**Candidates among crystals of space group Pmm2 for a wanted mean nearest-neighbour distance**

I looked for a mean nearest-neighbour distance of 2.13 Å, within 0.03 Å, among 14 crystals of space group Pmm2. Each candidate was calculated in turn, using PBEsol in SIESTA.

Here are the candidates with their known mean atomic masses:

| candidate | mean atomic mass (u) |
|---|---|
| Al2Ni2Cu3Ag | 58.73 |
| AgAsPI | 85.17 |
| CdHgTeS | 118.16 |
| In3SbP2 | 88.03 |
| AlAg6Sb | 99.50 |
| KLaAl2Ge2 | 62.87 |
| Ta3NbO10 | 56.84 |
| RbLaAl2Ge2 | 70.60 |
| AlGa3P3N | 42.88 |
| Al4As3P | 45.46 |
| MgCdSeS | 61.94 |
| SiGeSn2 | 84.53 |
| Si2GeC | 35.20 |
| Nb4Zn3In6Si3 | 83.81 |

The choice follows a trend seen for crystals of space group Pmm2: where the mean atomic mass is higher, the mean nearest-neighbour distance is mostly larger too.

1. SiGeSn2 came first, with a result of 2.57 Å.
2. That is too high, so I picked a crystal with a lower mean atomic mass: Al4As3P, at 45.46 u. It gave 2.43 Å.
3. Too high. Next was Si2GeC, with a lower mean atomic mass of 35.20 u. The result was 2.08 Å.
4. From the last two results, a linear estimate suggests a mean atomic mass of about 36.67 u. So I ran AlGa3P3N, whose mean atomic mass of 42.88 u is closest. That gave 2.22 Å.

I stopped the search after four runs. We were aiming at 2.13 Å, and the crystal did not turn up. From the results and the search rule, its mean atomic mass should be between 35.20 u and 42.88 u. There is no untried candidate in that range. The nearest result was for Si2GeC, at 2.08 Å.